The question for TiSiC2 (P6_3mc) is at which biaxial strain in the (0001) plane its minimum direct gap reaches 1.64 eV, within 0.03 eV. We are answering it with HSE06 calculations in Quantum ESPRESSO 7.5. All geometries come from an earlier relaxation with PBE. Only -2, -1, 0, +1 and +2 % are open to us as settings for the runs.

We started at 0 % and got 1.87 eV. Too high so far. To see which way the value moves, we ran a second point at +1 % and got 1.89 eV. The last step took us further from the target, so we tried -1 % on the opposite side. The result is 1.73 eV. A linear estimate from the last two runs points to about -2.1 %. The nearest available setting is -2 %, and it gives 1.58 eV. This search finds no suitable setting. The results for -2 % and -1 %, which are neighbours, enclose 1.64 eV without either falling inside the tolerance. -2 % gets closest, with 1.58 eV, and a linear interpolation suggests about -1.6 % would be needed.